**Biaxial strain in the (001) plane and the density of LuAl6Cu6 (Immm)**

This section asks one question. What biaxial strain in the (001) plane gives LuAl6Cu6 (Immm) a density of 6.52 g/cm³, within 0.01 g/cm³? Runs with PET-OMat-S in UPET 0.3.1 settle it. We can compute results at -1.6, -0.8, 0, +0.8 and +1.6 %, and at no other setting.

At 0 %, the first run yields 6.37 g/cm³.

The current result is too low. Because stretching a crystal usually lowers its density, the search turned to -0.8 %, which gave 6.45 g/cm³.

Drawing a straight line through the last two results gives about -1.50 %. The run at -1.6 %, the nearest setting, yields 6.52 g/cm³.

This is close enough to the target of 6.52 g/cm³. The search stops here.